We want to find, among 8 crystals of space group R-3 that contain oxygen, a crystal with an effective electron mass of 0.57 mₑ, allowing 0.05 mₑ either way. The effective electron mass is calculated one candidate after another with PBEsol in CP2K. We start from structures that had already been relaxed with r2SCAN. Earlier calculations give the band gap of each candidate, as listed in the table below.

\begin{tabular}{lr}
\hline
candidate & band gap (eV) \\
\hline
MgAg2C2O6 & 1.2 \\
Na2WSnO6 & 2.8 \\
CaMgC2O6 & 5.1 \\
Cu2WSnO6 & 0.5 \\
CaZnC2O6 & 4.0 \\
HfZnO3 & 3.8 \\
Sc3AlO6 & 4.0 \\
CaCdC2O6 & 3.5 \\
\hline
\end{tabular}

To guide the choice, we use what earlier results for crystals of space group R-3 that contain oxygen show, namely that a larger band gap usually comes with a larger effective electron mass.

We start with CaMgC2O6, for which the calculation gives 1.87 mₑ.

The value lies above the target, so the next candidate should have a smaller band gap. We take Na2WSnO6, with 2.8 eV, and obtain 0.58 mₑ.

This crystal is therefore the one we were looking for.